Screening crystals of space group I4_1/a that contain oxygen by band gap

Goal: a band gap of 4.3 eV, within 0.2 eV, among 15 crystals of space group I4_1/a that contain oxygen. Candidates are calculated singly with r2SCAN in the unnamed code.

Earlier calculations give the formation energy of each candidate:

```
candidate  formation energy (eV/atom)
LuNbO4                         -3.429
SrMoO4                         -2.773
HfSnO4                         -2.748
ThGeO4                         -3.017
ZnMoO4                         -1.902
LuSbO4                         -2.546
Cu2PdO4                        -0.560
WPbO4                          -2.088
LaVO4                          -3.270
ZrHfO4                         -3.737
HfTiO4                         -3.548
BiVO4                          -2.116
CaWO4                          -2.876
ZnCu2O4                        -0.858
LaNbO4                         -3.426
```

Among crystals of space group I4_1/a that contain oxygen, a higher formation energy mostly goes with a smaller band gap, as earlier results show. The search uses this to pick candidates.

The first candidate is ThGeO4, with a band gap of 4.9 eV.

This is too high, so the next candidate has a higher formation energy: HfSnO4, at -2.748 eV/atom. It gives 3.8 eV.

A straight line through the last two results puts the target at a formation energy of about -2.870 eV/atom. Of the remaining candidates, CaWO4 comes nearest, at -2.876 eV/atom, and gives 4.6 eV.

Too high, so we move to a higher formation energy. For SrMoO4, with -2.773 eV/atom, the result is 4.2 eV.

This crystal is the one sought, and the search ends.